This section follows a search through 9 crystals of space group Pm-3m for a bulk modulus of 183.2 GPa, with a tolerance of 6.0 GPa, where each candidate was calculated in turn with PET-OMat-S in UPET.

Earlier calculations give the mean nearest-neighbour distance of every candidate, and these values are collected in the following table.

| candidate | mean nearest-neighbour distance (Å) |
|---|---|
| K3SeF | 2.8017 |
| GaFe3C | 2.0244 |
| Sn4TeS3 | 3.0074 |
| CdSn3Te4 | 3.1687 |
| TlCo3N | 2.1061 |
| TiTa3P4 | 2.5212 |
| Fe3NiO4 | 2.1790 |
| ScAl3N4 | 2.1098 |
| Al8Pt7Ru | 2.6556 |

Since earlier results for crystals of space group Pm-3m mostly pair a larger mean nearest-neighbour distance with a lower bulk modulus, candidates were chosen with this in mind.

The search begins with Sn4TeS3, which gives a bulk modulus of 52.8 GPa. Since the result lies below the target, the next candidate has a smaller mean nearest-neighbour distance. It is Fe3NiO4, at 2.1790 Å, and it gives 147.8 GPa. Being too low, the result leads to GaFe3C, a candidate with a smaller mean nearest-neighbour distance of 2.0244 Å. Its calculation gives 200.4 GPa. A linear estimate from the two latest results places the target near a mean nearest-neighbour distance of 2.0750 Å, so TlCo3N, whose mean nearest-neighbour distance of 2.1061 Å is the closest among those remaining, is next. It gives 181.2 GPa. That matches 183.2 GPa within the tolerance, so this crystal is the one being looked for.